### Choice of biaxial strain in the (001) plane for a target density of HfTiO4 (I4_1md)

The density of HfTiO4 (I4_1md) should reach 6.713 g/cm³, within 0.010 g/cm³. The biaxial strain in the (001) plane needed for this is found by PBE calculations in VASP. Calculations are available only at 0, +0.75, +1.5 and +2.25 %.

We start at 0 % and obtain 6.865 g/cm³. As the value is too high and stretching a crystal usually lowers its density, the next run uses +1.5 %. The result is 6.715 g/cm³. The result meets the target of 6.713 g/cm³ within tolerance, so the search stops here, after two runs.